### A search among crystals that contain zirconium for a chosen formation energy

The search covered 13 crystals that contain zirconium, and the aim was a formation energy of -1.684 eV/atom, within 0.080 eV/atom. The formation energy was obtained for each candidate in turn with PBEsol in VASP.

Values of the volume per atom, known for each candidate from earlier work, are given in the table below.

| candidate | structure | volume per atom (Å³) |
|---|---|---|
| ZrTi3S5O3 | Amm2 | 17.0 |
| ZrHf7Si8 | Pmmm | 17.1 |
| Zr3Hf3C2N4 | Pm | 11.9 |
| Zr4Si7Ge | C2 | 16.4 |
| ZrNbSn2O6 | P4/mmm | 13.6 |
| ZrTiC | R3m | 14.8 |
| BaZr2PbO6 | I4mm | 14.6 |
| Zr3C2N | I4/mmm | 12.4 |
| ZrWSi2 | Pmmm | 15.8 |
| ZrTiGe2O8 | I-4 | 9.9 |
| Zr2Sn2SeS7 | Cm | 23.4 |
| PbZrO3 | R3m | 14.5 |
| Zr2Pb3Se7 | I4/mmm | 27.6 |

For crystals that contain zirconium, earlier work had found that the formation energy tended to be higher when the volume per atom was larger. This served as a guide in choosing candidates. The first crystal calculated was Zr4Si7Ge. Its formation energy came out at -0.660 eV/atom. This was too high, so a crystal with a smaller volume per atom was taken next: Zr3Hf3C2N4, whose volume per atom was 11.9 Å³. It gave -1.683 eV/atom. This crystal was therefore the one sought, and the search ended after two runs.